**Dependence of the formation energy of BaCl2 (P-62m) on share of Ba replaced by Sr, with a search for a set value**

Calculations with PBEsol in VASP serve to establish the share of Ba replaced by Sr at which BaCl2 (P-62m) attains a formation energy of −2.603 eV/atom, within 0.005 eV/atom. The available runs are restricted to the settings 0, 33.3, 66.7 and 100 %.

The initial run is made at 66.7 % and gives −2.570 eV/atom.

This is above the target, and a single run does not show in which direction to move. A second run is therefore made at 100 %. It gives −2.537 eV/atom.

From the last two runs, a linear estimate puts the target at approximately 33 %. The next run is therefore at 33.3 %, the nearest setting available, and gives −2.605 eV/atom.

The value is within the tolerance of the target, so the search stops here, after three runs in total.